Calculations with PBE in the unnamed plane-wave code are used to find the share of Ru replaced by W at which ZrRuSi (P-62m) has a density of 7.594 g/cm³, within 0.100 g/cm³. Calculations can be carried out at 0, 33.3, 66.7 and 100 % and at no other settings.

The initial calculation is performed at 66.7 % and yields 9.209 g/cm³.

This is too high, and one run does not show which way to go, so a second run is made at 33.3 %. It gives 8.442 g/cm³.

The direction of the last step was correct, though not sufficient. At 0 %, further along, 7.608 g/cm³ is obtained.

This is within the tolerance, and the search ends after three runs.